Which of 11 crystals that contain magnesium has a minimum direct gap of 1.517 eV, to within 0.100 eV? To answer this, the minimum direct gap is calculated for one candidate at a time, with LDA in SIESTA. Before these calculations, the structures were relaxed with PBEsol. The mean atomic mass is already known for every candidate and is listed in the table below.

```
candidate	structure	mean atomic mass (u)
MgZnSe2	P3m1	62
Mg2TeS	P3m1	52
Mg2SiO4	Pbam	20
Mg2ZrHfO6	P4/mmm	41
Mg4CdO5	I-4m2	29
Mg2SeS	Pmmn	40
MgZnSi2N4	Pc	25
Mg5ZnO6	Cmmm	24
MgZnIn4O8	F-43m	48
MgGaInO4	R3m	39
MgTa2O6	Cmmm	54
```

Since earlier results for crystals that contain magnesium show the minimum direct gap mostly to be smaller when the mean atomic mass is higher, the candidates are chosen with this in mind. First, MgZnSi2N4 is calculated, giving 4.251 eV. Since the value exceeds the target, the next candidate should have a higher mean atomic mass. This is Mg2TeS, at 52 u, which yields 1.518 eV. This crystal meets the requirement, and the search is complete.